Finding the biaxial strain in the (0001) plane that gives Ta3W2C5 (R-3m) a set mean nearest-neighbour distance

Task: find the biaxial strain in the (0001) plane at which the mean nearest-neighbour distance of Ta3W2C5 (R-3m) reaches 2.2162 Å within 0.0020 Å, using r2SCAN calculations in VASP 6.6.1. Runs can be made at -1.5, 0, +1.5 and +3 % only.

A first run at +3 % yields 2.2313 Å. Stretching a crystal usually moves its atoms apart. With the value too high, the search moves to +1.5 %, which gives 2.2161 Å. The target of 2.2162 Å is met within the tolerance, and the search stops here. Exactly 2.2162 Å would need about +1.51 %, by interpolation between runs.